For SnSiO4 (Cmmm), the biaxial strain in the (100) plane was varied to bring the minimum direct gap to 2.531 eV, within 0.030 eV. Each run was an LDA calculation in the unnamed code. The only settings at which runs could be carried out were -1.6, -0.8, 0, +0.8 and +1.6 %.

A first run was made at 0 %. It gave 2.413 eV. The value was below the target. Since one run could not show the direction, a second run was made at +0.8 %, which gave 2.285 eV.

A linear estimate based on the last two runs gave about -0.74 %. The run at the nearest available setting, -0.8 %, gave 2.540 eV. This met the target of 2.531 eV within the tolerance, so the search was complete.